Find one of 12 crystals that contain nitrogen whose band gap is 3.315 eV, within 0.080 eV. You compute the candidates one after another using PBE+D3 in CP2K. The table below lists the formation energy of each candidate, taken from earlier calculations.

```
candidate      structure  formation energy (eV/atom)
Ga4In2As3N3           Cm                       -0.14
Sn3N4             P6_3/m                        0.38
Al2B2AsN3           Pmm2                       -0.41
Al2Ga3Sb3N2         Imm2                       -0.13
Si3Pb3N8              R3                        0.20
GaBPN               P3m1                       -0.48
AlN          zinc blende                       -1.47
AlIn5Sb4AsN           Pm                       -0.03
Al2InN3               Cm                       -0.95
MgAl2N2             R-3m                       -1.00
In2SbN               R3m                        0.27
Ga3InN4             Amm2                       -0.37
```

Past results for crystals that contain nitrogen guide the search. In these crystals a higher formation energy mostly means a smaller band gap.

The search begins with GaBPN. The calculation yields a band gap of 0.504 eV. Too low, so you choose AlN, whose formation energy is lower at -1.47 eV/atom. The calculation gives 3.318 eV. The value is close enough to 3.315 eV, so this crystal is the answer.